Search over 15 crystals of space group R3m for a minimum direct gap of 1.07 eV, within 0.10 eV. Method: optB88-vdW. Program: SIESTA. One candidate per run. The crystal structures come from an earlier relaxation with PBEsol.

The mean atomic mass is known for all candidates and is given here.

```
candidate,mean atomic mass (u)
LiInH2F2,27
AlIn3N4,53
TlBiTeSe,155
SiC,20
GeTe,100
MgGa3InCdO8,42
Cd5Te4Se,115
Ge2SiN4,33
Zn3CdO4,47
Al4As3P,45
ScAlMgO4,23
ZrSiC2,36
AlGa4As4P,64
ZnSiN2,30
Ga4As3P,67
```

For crystals of space group R3m, earlier results indicate that the minimum direct gap is mostly smaller where the mean atomic mass is higher. The search uses this to decide which candidate to try.

TlBiTeSe is calculated first. It gives 0.29 eV. Too low. Next is a crystal with a lower mean atomic mass, Cd5Te4Se at 115 u. Result: 0.39 eV. The result is below the target. GeTe has a lower mean atomic mass (100 u) and is tried next. It gives 0.52 eV. The last two results, joined by a straight line, point to a mean atomic mass of about 37 u. ZrSiC2, at 36 u, is the closest left. It gives 1.01 eV. ZrSiC2 gives 1.01 eV, which meets the target. Total: four runs.